At what pressure does the lattice parameter a of Ga2TeS (Fmmm) come to 6.368 Å, within a tolerance of 0.009 Å? This is settled by calculations at the r2SCAN level in GPAW. Calculations are, however, available only at 0, 1.5, 3 and 4.5 GPa, so the answer must be drawn from these settings alone.

A first calculation at 4.5 GPa produces 6.319 Å. Because pressure usually shortens the lattice parameters, a value that is too low indicates which side of the range to explore. The next run, at 1.5 GPa, yields 6.394 Å. On a linear estimate, the target should be met at approximately 2.5 GPa. The closest setting on offer is 3 GPa, and there the result is 6.350 Å. Between the neighbouring settings 1.5 GPa and 3 GPa the result passes through the target of 6.368 Å, but neither setting brings it within the tolerance. The nearest result is that of 3 GPa, namely 6.350 Å. Interpolating linearly, the target would be reached at approximately 2.4 GPa.

The table that follows sets out all of these runs in the sequence in which they were performed.

```
pressure (GPa),a (Å)
4.5,6.319
1.5,6.394
3,6.350
```